For Cs2SnCl6 (Fm-3m), the share of Cl replaced by Br giving a mean nearest-neighbour distance of 2.841 Å (within 0.009 Å) is determined by a series of PBEsol runs in VASP. No settings other than 0, 33.3, 66.7, 83.3 and 100 % were considered in the runs.

Starting at 0 %, a value of 2.719 Å is obtained. The first run was made at the extreme setting and gave a value that is too low, so only settings on one side remain. The next run, at 66.7 %, gives 2.822 Å.

The target is estimated at about 79 % by a straight line through the last two points. A run at 83.3 %, the nearest available setting, gives 2.846 Å. At 83.3 %, a value of 2.846 Å is found, which meets the target. The search required three runs.